Setting the volume per atom of ScB2 (P6/mmm) by varying the pressure

The question is this. At which pressure does the volume per atom of ScB2 (P6/mmm) reach 9.33 Å³, within 0.03 Å³? Calculations with PBEsol in Quantum ESPRESSO 7.5 will answer it. The choice of setting is limited. A run can be made at 0, 3, 6 and 12 GPa only.

We begin at 0 GPa. The result is 9.83 Å³.

So far the result is too high. It is known that pressure lowers the volume per atom. The search therefore moves to 6 GPa. The value there is 9.56 Å³.

A linear estimate from the last two results points to about 11.1 GPa. We take the closest setting, 12 GPa, and obtain 9.31 Å³.

That value falls within the tolerance, and the search stops here.